# Finding the right strain along [110] under uniaxial stress for the uniaxial stress of AlSb (zinc blende)

You wanted to know what strain along [110] under uniaxial stress brings the uniaxial stress of AlSb (zinc blende) to 1.0 GPa, give or take 0.2 GPa. I ran PBEsol calculations in GPAW 26.7.0 to find out. The set-up only allows runs at -3, -1.5, +1.5 and +3 %, so I can't check any intermediate values.

To begin with I did a run at -3 % and got -2.5 GPa. So far the value had come out too low. As more stretching needs more tensile stress, the sensible next step was -1.5 %, and that run gave -1.2 GPa.

A linear estimate from the last two points puts the target at roughly +1.0 %, so the next run was at +1.5 %, the closest available setting, giving 1.1 GPa. That falls within the tolerance, so no further runs were needed.